### Finding the biaxial strain in the (11-20) plane that gives Mg4Zn3O7 (R3m) the wanted minimum direct gap

This entry tracks the search for the biaxial strain in the (11-20) plane that brings the minimum direct gap of Mg4Zn3O7 (R3m) to 2.608 eV, within 0.010 eV, using BLYP calculations in SIESTA. The structures used here come from an earlier relaxation with r2SCAN. The available runs cover -4.5, -3, -1.5 and 0 %, and nothing in between or beyond.

Starting at -1.5 %, we get 2.714 eV. This is too high. A single run can't tell us which way to move, so the next run is at -3 %, giving 2.812 eV. A straight line through the last two runs reaches the target at about +0.1 %. The nearest available setting is 0 %, which gives 2.611 eV. It is within the tolerance, so the search is done after three runs.